The goal was to identify which of 10 crystals that contain silicon has a band gap of 0.488 eV to within 0.100 eV. For this purpose, the band gap was calculated with WC in GPAW, one candidate after another.

Values of the formation energy for all candidates are available from earlier calculations and are listed below.

| candidate | formation energy (eV/atom) |
|---|---|
| CdCuAgSiSe4 (I-4) | -0.33 |
| InFe6Si (R-3m) | -0.07 |
| TiNiSi (half-Heusler) | -0.81 |
| SiGe (zinc blende) | 0.03 |
| AlSiCN (P3m1) | -0.83 |
| TaPtSi (half-Heusler) | -0.32 |
| Fe6SiPb (R-3m) | 0.05 |
| NbRhSi (half-Heusler) | -0.66 |
| WMoSi2Ge2 (Cmmm) | -0.28 |
| Si2GeO6 (C2) | -2.37 |

The choice of candidates was guided by earlier results for crystals that contain silicon, in which a higher formation energy mostly goes together with a smaller band gap.

1. For the first candidate, CdCuAgSiSe4, we obtain a band gap of 0.213 eV.
2. As the value lies below the target, the search continued with NbRhSi, which has a lower formation energy of -0.66 eV/atom and gives 0.439 eV.

With agreement within the tolerance, this crystal is the one sought, found after two runs.